Finding a crystal with a target degree of spin polarisation near the Fermi level among crystals that contain vanadium

Candidate by candidate, optB88-vdW calculations in SIESTA 5.4.2 test 10 crystals that contain vanadium for a degree of spin polarisation near the Fermi level within 4.00 % of 32.19 %. A prior relaxation with PBE fixes the crystal structures used here. The mean atomic mass of every candidate is already known, as the table below lists.

| candidate | mean atomic mass (u) |
|---|---|
| SrMgVO4 (I4mm) | 32 |
| HfTiVN3 (Imm2) | 53 |
| V2O3 (R-3c) | 30 |
| Zr3VN (Cmcm) | 68 |
| VWO4 (I-4m2) | 50 |
| TiVO4 (Cmmm) | 27 |
| TiVO4 (I-4m2) | 27 |
| HfVO4 (I-4m2) | 49 |
| YHf2V (Pmm2) | 124 |
| VBiSe2O2 (Cmmm) | 75 |

The search draws on a trend in earlier results for crystals that contain vanadium. Those with a higher mean atomic mass mostly show a lower degree of spin polarisation near the Fermi level.

For YHf2V, the first candidate, the calculation returns 5.36 %. Since the value lies below the target, we choose VBiSe2O2 for its lower mean atomic mass, 75 u. Its result is 30.15 %. This is the crystal the search is after, found after two runs.